# Tuning the uniaxial stress of MgFeO3 (R-3) by strain along [0001] under uniaxial stress

The aim is to find the strain along [0001] under uniaxial stress at which the uniaxial stress of MgFeO3 (R-3) reaches 3.400 GPa, within 0.400 GPa. This is determined by calculations with PBEsol in Quantum ESPRESSO. The setting can take only the values -2, -1, +1 and +2 %, and no others are available for calculation.

Starting at +1 %, the calculation gives 2.130 GPa.

At this stage the result was too low. It is known that more stretching needs more tensile stress. Accordingly, the search moved to +2 %, where the calculated value was 4.227 GPa. No setting was found. The results for +1 % and +2 % enclose the target of 3.400 GPa without either lying within the tolerance. A straight line between them meets the target at about +1.6 %. Of the two, +2 % gives the nearer value, 4.227 GPa.